Locating the biaxial strain in the (0001) plane at which GaIn3AsP3 (R3m) attains a target mean nearest-neighbour distance

This search seeks the biaxial strain in the (0001) plane for which GaIn3AsP3 (R3m) has a mean nearest-neighbour distance of 2.4981 Å, with a tolerance of 0.0020 Å. Each run is a PBEsol calculation performed in VASP 6.6.1. Within this study, a crystal can be evaluated at -2, -1, 0, +1 and +2 % only.

The first run, at 0 %, gives 2.4877 Å. So far the value is too low. It is known that stretching a crystal usually moves its atoms apart. The search therefore moves to +2 %, and the result is 2.5040 Å. A linear estimate from the last two runs places the target near +1.3 %. The closest setting available is +1 %, which yields 2.4971 Å. This agrees with the target of 2.4981 Å within the tolerance, and the search ends after three runs.